### Finding the share of Si replaced by Hf at which Si3GeO8 (C2/m) reached a chosen formation energy

Using LDA in SIESTA, we searched for the share of Si replaced by Hf at which the formation energy of Si3GeO8 (C2/m) came to -3.090 eV/atom, within 0.040 eV/atom. The only settings at which runs could be carried out were 0, 33.3, 66.7 and 100 %.

At 66.7 %, the first calculation gave -3.161 eV/atom. The value was below the target. Since one run could not show the direction, a second run was made at 100 %, which gave -3.417 eV/atom. The last step had gone the wrong way, so the next run was made at 33.3 %, on the other side. It gave -2.963 eV/atom. No setting met the tolerance. Neighbouring settings 33.3 % and 66.7 % gave results on either side of -3.090 eV/atom, yet both were too far from it. Of the two, 66.7 % came closest with -3.161 eV/atom. Interpolating linearly between them gave an estimate of about 55 %.